### Finding the pressure at which RbCl (rock salt) reaches a target volume per atom

The question addressed here is which pressure brings the volume per atom of RbCl (rock salt) to 16.85 Å³, to within 0.30 Å³, and it is answered by a series of r2SCAN calculations with the unnamed plane-wave code. The setup permits computations at -2, -1, 0, 3, 7, 15, 30, 50, 75 and 100 GPa, and no further settings are included in the series.

At 0 GPa, the starting point of the search, the result is 36.16 Å³. As the current result is too high and pressure lowers the volume per atom, the search continues on the side this indicates, with 15 GPa. That run gives 25.23 Å³. From a straight line through the last two points, the target should lie at about 26.5 GPa. The closest setting that can be used is 30 GPa, which yields 21.84 Å³. The linear estimate from the last two runs places the target at roughly 52.1 GPa, so the next run is made at 50 GPa, the nearest setting available. It gives 19.35 Å³. Drawing a straight line through the two most recent results, we estimate that the target is reached near 70.1 GPa. We therefore run at 75 GPa, the closest available setting, and obtain 17.43 Å³. Moving on in the same direction, as the last step did not go far enough, we calculate at 100 GPa and obtain 16.11 Å³. No available setting meets the tolerance. The target of 16.85 Å³ lies between the results for the neighbouring settings 75 GPa and 100 GPa, but neither comes close enough. The closer of the two is 75 GPa, with 17.43 Å³, and a straight line between the two results reaches the target at about 86.0 GPa.